The aim is to find, among 11 crystals that contain lead, one with a bulk modulus of 73.0 GPa within 5.0 GPa. Candidates are calculated one at a time with r2SCAN in the unnamed plane-wave code. From earlier calculations, the candidates have the following values of formation energy.

| candidate | structure | formation energy (eV/atom) |
|---|---|---|
| SrGe2PbO6 | P4/mmm | -1.956 |
| CaSn2PbO6 | P4/mmm | -1.938 |
| ThPb3 | Cu3Au type | -0.334 |
| Ba3ZrPb2O9 | P-3m1 | -2.481 |
| SnPb3 | C2/m | 0.058 |
| CdPb3Te4 | Pm-3m | -0.458 |
| Ca3La3Pb2 | R-3m | -0.468 |
| GaPb2SbO6 | P4/mmm | -1.527 |
| LaScPb | I4/mmm | -0.661 |
| ZrTiPb2O6 | P4mm | -2.629 |
| Cd5PbS6 | C2/m | -0.733 |

Earlier results for crystals that contain lead show that those with a higher formation energy mostly have a lower bulk modulus. This guides the choice of candidates. The search begins with LaScPb. Its bulk modulus is calculated as 56.8 GPa. The result falls short of the target, so the search turns to a lower formation energy. With Cd5PbS6, whose formation energy is -0.733 eV/atom, the value is 75.6 GPa. With the target at 73.0 GPa, this result is close enough, and the search concludes with this crystal.